Locating a required electron affinity among films with (11-20) faces

Among 10 films with (11-20) faces, one is sought whose electron affinity lies within 0.08 eV of 2.28 eV. Each candidate is calculated in turn with LDA in VASP. No relaxation was performed at this stage. The structures had already been relaxed with PBE. The candidates and their band gap, as obtained in earlier calculations, are set out below.

```
candidate         crystal structure                     film  band gap (eV)
Cs2RbNaI4(11-20)                  –  11 Å, Na at the surface            3.1
SnPbSe2(11-20)                 R-3m                    8.7 Å            0.8
Si2Sn(11-20)                  P-3m1          8.3 Å, H-capped            1.2
Al2InP3(11-20)                 P3m1                    8.0 Å            1.4
ZnHgSe2(11-20)                 P3m1                    8.5 Å            1.1
SiGe2Sn(11-20)                  R3m          8.4 Å, H-capped            0.8
Cs2RbKI4(11-20)                   –   11 Å, K at the surface            3.2
LiGaAsI(11-20)                  R3m                   12.4 Å            1.0
ScAlN2(11-20)                  P3m1                   10.0 Å            2.2
InAs(11-20)                wurtzite                    8.7 Å            0.9
```

Among films with (11-20) faces, earlier calculations indicate that a larger band gap usually goes with a smaller electron affinity, and the search is guided accordingly.

Candidate 1: SnPbSe2(11-20). Result: 4.03 eV.

Too high. Moving to a larger band gap, the search takes ScAlN2(11-20), whose band gap is 2.2 eV, and obtains 2.40 eV.

Above target. Next: Cs2RbNaI4(11-20), larger band gap (3.1 eV). Result: 2.46 eV.

For Cs2RbNaI4(11-20) the value moved in the wrong direction. The band gap is thus not the only factor, and further candidates are calculated. Since the value lies above the target, Cs2RbKI4(11-20) is chosen for its larger band gap of 3.2 eV. Its result is 2.26 eV.

This crystal is therefore the one sought, and no further candidates are examined.